## Finding the biaxial strain in the (0001) plane that gives Ga4TeSe3 (P3m1) a chosen density

Our task is to find the biaxial strain in the (0001) plane at which Ga4TeSe3 (P3m1) has a density of 5.08 g/cm³, within 0.01 g/cm³. Calculations with PBE+D3(BJ), run in the unnamed code, will answer it. We can carry out runs at 0, +0.8, +1.6 and +2.4 % and at no other settings.

The search opens with a run at 0 %, which gives 5.19 g/cm³. So far the value is too high. Physics gives a clear hint here: stretching a crystal usually lowers its density. Following that hint, we move to +0.8 % and obtain 5.13 g/cm³.

The last two points, joined by a straight line, reach the target at about +1.47 %. At +1.6 %, the nearest setting, the result is 5.08 g/cm³. This result lies within the tolerance, which completes the search.